For In5As4P (Cm), the lattice parameter a is to be brought to 14.053 Å, within 0.020 Å, by choice of share of In replaced by Zn. Each run is a calculation with PET-OMat-S+D3(BJ) in UPET 0.3.1. Only the following settings are available for calculation: 0, 6.67, 10 and 20 %.

The search begins at 20 %, where the value is 13.986 Å. The first run used a setting at one end of the range, and its value was too low. Only settings on one side remain, so the next run uses 10 %. It gives 14.104 Å. No setting meets the tolerance. The target 14.053 Å lies between the results for 10 % and 20 %, which are neighbours, but neither result is close enough. The closest is 10 %, with 14.104 Å. A straight line between the two results reaches the target at about 14.3 %.